### Identification among crystals that contain yttrium of a crystal with a given volume per atom

Which of 10 crystals that contain yttrium has a volume per atom of 12.87 Å³, to within 0.40 Å³? Candidates are calculated one after another with PBEsol in VASP. Each candidate is listed below with its previously known mean atomic mass.

```
candidate,mean atomic mass (u)
Y2TiAlO6 (P4/mmm),34.87
YTiO3 (cubic perovskite),36.95
Y5Bi3 (P6_3/mcm),133.93
Y2FeCo3B4 (C222),45.37
Y3InO (Pm-3m),79.51
La2YAlO6 (Fm-3m),48.97
YPd3 (Cu3Au type),102.04
LuYSi2O7 (C2/m),39.28
YSc2InO6 (R32),38.96
YSc3Pt4Sb4 (P-43m),124.26
```

Among crystals that contain yttrium, earlier results indicate that a higher mean atomic mass mostly goes with a larger volume per atom. The choice of candidates follows this trend.

1. For the first candidate, YSc3Pt4Sb4, the calculation yields 21.53 Å³.
2. That is too high, so the next candidate has a lower mean atomic mass: Y3InO, at 79.51 u. It gives 21.01 Å³.
3. Too high, so Y2TiAlO6 is tried next, with a lower mean atomic mass of 34.87 u. Its result is 10.67 Å³.
4. A linear estimate from the two most recent results places the target near a mean atomic mass of 44.37 u. The closest remaining candidate is Y2FeCo3B4 (45.37 u), which yields 11.55 Å³.
5. Too low. The search turns to La2YAlO6, whose mean atomic mass of 48.97 u is higher, and finds 12.77 Å³.

This is close enough to the target of 12.87 Å³, and the search concludes with this crystal after five runs.